What pressure gives ScCuS2 (P3m1) the mean nearest-neighbour distance we want?

We want the pressure at which ScCuS2 (P3m1) has a mean nearest-neighbour distance of 2.3436 Å, to within 0.0030 Å, and we find it with PBE calculations in Quantum ESPRESSO. Runs are possible at 0, 1.5, 3 and 6 GPa, and at no other settings.

The first run, at 0 GPa, gives 2.3579 Å. With the current value too high, we can use a simple physical fact. Pressure usually brings the atoms closer together. Following this, the search moves to 1.5 GPa and obtains 2.3428 Å. With this result inside the tolerance, the search is complete after two runs. If we interpolate between the runs, exactly 2.3436 Å falls at about 1.42 GPa.